Among 13 magnesium vacancies in crystals that contain silicon, we seek one with a defect formation energy of 1.533 eV ± 0.300 eV, computing candidates in turn with PET-OMat-S using UPET.

The outward shift of the neighbours of each candidate is known from earlier calculations, as listed below.

| candidate | crystal structure | defect | mean outward shift of neighbours (Å) |
|---|---|---|---|
| MgAg2SiS4 | I-4 | Mg vacancy, cell of 31 atoms | -0.1 |
| Mg2SiO4 | Imma | Mg vacancy (site 2 of 3), cell of 27 atoms | 0.1 |
| Mg4SiSnO8 | P2/m | Mg vacancy (5-fold site), cell of 27 atoms | 0.2 |
| Mg2SiGeO6 | R3 | Mg vacancy (site 2 of 2), cell of 39 atoms | 0.1 |
| MgSiO3 | R3c | Mg vacancy, cell of 39 atoms | 0.1 |
| Mg2SiSnN4 | I-4 | Mg vacancy (site 1 of 2), cell of 31 atoms | 0.2 |
| Mg4Si2GeSnN8 | P1 | Mg vacancy (site 2 of 4), cell of 31 atoms | 0.1 |
| MgCuSi | P-62m | Mg vacancy, cell of 26 atoms | 0.0 |
| Mg2SiGeN4 | P2_1 | Mg vacancy (site 1 of 2), cell of 31 atoms | 0.2 |
| Mg4Si3SnN8 | C2 | Mg vacancy (site 3 of 3), cell of 31 atoms | 0.1 |
| MgSiP2 | I-42d | Mg vacancy, cell of 31 atoms | -0.2 |
| MgSiN2 | Pna2_1 | Mg vacancy, cell of 31 atoms | 0.2 |
| Mg2Si | antifluorite | Mg vacancy, cell of 23 atoms | 0.0 |

For magnesium vacancies in crystals that contain silicon, earlier results link a larger outward shift of the neighbours mostly to a higher defect formation energy. This guides the selection. The first candidate, the Mg vacancy in Mg2SiGeN4, gives 5.997 eV. Too high. A smaller outward shift of the neighbours is needed, so the Mg vacancy in MgCuSi (outward shift of the neighbours 0.0 Å) is calculated, giving 1.375 eV. This crystal fulfils the requirement, and the search is complete after two runs.